Target: a band gap of 3.06 eV for Zr2HfTiO8 (Cmm2), within 0.01 eV. To get there, the biaxial strain in the (001) plane is changed and each run is calculated in VASP with r2SCAN. Calculations are limited to -4.5, -3, -1.5 and 0 %.

Beginning with 0 %, the value comes out at 3.00 eV. First run used the outermost setting, and the value was too low. That leaves settings on one side only. Next: -3 %, which gives 3.15 eV. Straight-line estimate: -1.2 %. The run at -1.5 %, nearest to it, yields 3.07 eV. Close enough to 3.06 eV. Stopped after three runs.